**Finding the pressure that gives Ti2PN (P4/mmm) the right lattice parameter a**

Calculations with PBE in CP2K 2026.2 are used to track down the pressure at which the lattice parameter a of Ti2PN (P4/mmm) comes to 3.244 Å, allowing a margin of 0.003 Å. Runs are available at 0, 3, 6, 9 and 12 GPa and at no other settings.

To begin with, a run at 0 GPa gives 3.296 Å. So far the result is too high. Physics offers a guide here: pressure usually shortens the lattice parameters. Following that hint, the next run uses 3 GPa and yields 3.278 Å. Fitting a straight line to the last two points puts the target near 8.7 GPa. At 9 GPa, the nearest setting available, the result is 3.244 Å. With that, the target of 3.244 Å is met within the tolerance, and three runs turned out to be enough.